Among 13 lead-doped crystals that contain tellurium, one with a change in volume per atom of 0.905 % (tolerance 0.070 %) is sought. The change in volume per atom is calculated candidate by candidate using PBEsol in the unnamed code. The candidates and their distance to the site's neighbours, taken from earlier calculations, are shown below.

| candidate | crystal structure | defect | mean distance to neighbours (Å) |
|---|---|---|---|
| Ge2BiSb3Te8 | P1 | Pb-doped, cell of 28 atoms | 3.171 |
| AgInTe2 | I-42d | Pb-doped, cell of 32 atoms | 2.983 |
| In4Te3 | R-3m | Pb-doped, cell of 28 atoms | 3.182 |
| La4InTe3 | I4/mmm | Pb-doped, cell of 32 atoms | 3.219 |
| ZnTe | wurtzite | Pb-doped, cell of 36 atoms | 3.029 |
| CdAg2GeTe2Se2 | C2 | Pb-doped, cell of 32 atoms | 2.997 |
| GeSn4Te5 | I4 | Pb-doped, cell of 40 atoms | 3.159 |
| InTe | rock salt | Pb-doped, cell of 32 atoms | 3.145 |
| Ga2Ag2TeSe3 | Fmm2 | Pb-doped, cell of 32 atoms | 2.954 |
| Ag2SiTe3 | Cmc2_1 | Pb-doped, cell of 36 atoms | 3.157 |
| GaCd2AgTe4 | I-42m | Pb-doped, cell of 32 atoms | 2.971 |
| In3AgP2Te2 | P-4m2 | Pb-doped, cell of 32 atoms | 2.844 |
| Sc2Ge2Te4Se | Cm | Pb-doped, cell of 36 atoms | 3.092 |

Among lead-doped crystals that contain tellurium, a larger distance to the site's neighbours has mostly gone with a smaller change in volume per atom in earlier results. The search uses this to pick the next candidate.

Starting with Pb-doped AgInTe2, the result is 1.262 %. The value is above the target. The next candidate has a larger distance to the site's neighbours: Pb-doped CdAg2GeTe2Se2, at 2.997 Å, which gives 2.012 %. Contrary to the rule of thumb, Pb-doped CdAg2GeTe2Se2 takes the value further from the target. Evidently the distance to the site's neighbours is not the only factor. As the result is too high, the search moves to a larger distance to the site's neighbours, choosing Pb-doped Ag2SiTe3 (3.157 Å). This gives 0.716 %. Drawing a straight line through the two latest results gives a distance to the site's neighbours of about 3.134 Å. Pb-doped InTe, with 3.145 Å, is the nearest of those remaining and gives 0.951 %. The search is complete after four runs, as this is the crystal sought.